Calculations with PBE in the unnamed plane-wave code were used to determine at which biaxial strain in the (0001) plane the volume per atom of AlNi (R-3m) comes to 12.91 Å³, within 0.02 Å³. Runs are available at -0.8, 0, +0.8 and +1.6 % and at no other settings, which means the setting in question can only be one of these.

A first calculation at 0 % yields 12.61 Å³. It is known that stretching a crystal usually gives it more volume. With the current value too low, this pointed the search toward +1.6 %, and the run there gave 12.91 Å³. This lies within the tolerance, so the search ends here after two runs.